## Tuning the density of LaS (rock salt) by biaxial strain in the (001) plane

The aim is to find the biaxial strain in the (001) plane that brings the density of LaS (rock salt) to 5.63 g/cm³, within 0.02 g/cm³. Each run is an optB88-vdW calculation in CP2K 2026.2. For reference, the available settings are -2, -1, 0, +1 and +2 %, and no others.

The first run, at +1 %, gives 5.44 g/cm³.

It is known that stretching a crystal usually lowers its density. With the current value too low, the next setting to try is −1 %, which yields 5.63 g/cm³.

This lies within the tolerance, so the search ends after two runs.